The aim of this search is to identify, among 9 crystals with the fluorite structure, one whose minimum optical phonon frequency equals 109 cm⁻¹ to within 8 cm⁻¹. Each candidate was calculated individually with VASP at the AM05 level. Earlier calculations provide the volume per atom for every candidate. These values are collected in the following table.

| candidate | volume per atom (Å³) |
|---|---|
| LuBr2 | 26.34 |
| NiSi2 | 12.96 |
| TiSi2 | 16.80 |
| SrF2 | 16.29 |
| CaCl2 | 24.84 |
| LuH2 | 10.22 |
| RuSi2 | 14.82 |
| CaF2 | 13.46 |
| CoSi2 | 12.43 |

Previous results for crystals with the fluorite structure show a general tendency for the minimum optical phonon frequency to be lower when the volume per atom is larger, and candidates were chosen with this in mind.

The first candidate is NiSi2, for which the minimum optical phonon frequency comes out at 316 cm⁻¹. The value lies above the target. The next candidate, TiSi2, has a larger volume per atom of 16.80 Å³ and yields 191 cm⁻¹. As the result exceeds the target, we turned to CaCl2, whose volume per atom is larger (24.84 Å³). The calculated value is 147 cm⁻¹. This is too high, so a crystal with a larger volume per atom was chosen next: LuBr2, with a volume per atom of 26.34 Å³. It gives 108 cm⁻¹. This is the crystal sought, identified after four runs.